The biaxial strain in the (110) plane is sought at which the mean nearest-neighbour distance of Cu2HgGeS4 (I-42m) comes to 2.294 Å, within 0.001 Å. The mean nearest-neighbour distance is calculated with HSE06 in the unnamed plane-wave code. Given: calculations can be carried out at -1, -0.5, 0, +0.5 and +1 % and at no intermediate or further setting.

First result, at 0 %, is 2.303 Å. The value is too high. Given that stretching a crystal usually moves its atoms apart, the appropriate next setting is -0.5 %. The run with -0.5 % gives 2.299 Å. Estimate (straight line, last two runs): -1.12 %. Available setting closest to it: -1 %, with 2.294 Å. The target is 2.294 Å, and this result is within the tolerance. Total: three runs.